# Search over strain along [0001] under uniaxial stress for a wanted Fermi velocity of FeCoNi (P3m1)

Calculations with PBEsol in VASP were used to find the strain along [0001] under uniaxial stress at which FeCoNi (P3m1) has a Fermi velocity of 2.42 ×10⁵ m/s, within 0.01 ×10⁵ m/s. No runs can be made at settings other than -2, -1, 0, +1 and +2 %.

A value of 2.37 ×10⁵ m/s was obtained from the first run, at -1 %.

Too low a value was obtained, and one run does not show which way to go. A second run at 0 % gave 2.42 ×10⁵ m/s.

The target of 2.42 ×10⁵ m/s is met within the tolerance, so no further runs were needed.